**Screening crystals of space group R3 that contain oxygen by minimum direct gap**

Calculations with PBE in GPAW search 10 crystals of space group R3 that contain oxygen for a minimum direct gap of 3.24 eV, within 0.06 eV, one candidate at a time. We take the geometries from an earlier relaxation with PBEsol.

The table below lists the mean atomic mass of each candidate, which is already known.

```
candidate,mean atomic mass (u)
LiTi2InO6,31.35
Sc2Al3In3O12,35.37
Mg2TiGeO6,26.51
Ga3InO6,42.00
MgZnGe2O6,33.09
Al3InO6,29.18
SiGeSn2O6,43.41
MgZnSi2O6,24.18
TiCd2SnO6,48.74
MgZnSn2O6,42.31
```

For crystals of space group R3 that contain oxygen, earlier results link a higher mean atomic mass to a smaller minimum direct gap in most cases, and the search relies on this link.

1. First in line is MgZnSi2O6, with a calculated minimum direct gap of 4.79 eV.
2. Too high, so we pick a crystal with a higher mean atomic mass. The choice is Ga3InO6, at 42.00 u, which gives 2.32 eV.
3. The last two results, joined by a straight line, reach the target at a mean atomic mass of about 35.36 u. Next comes Sc2Al3In3O12, the closest left at 35.37 u, which gives 3.23 eV.

This crystal is the one the search looks for, so the search ends.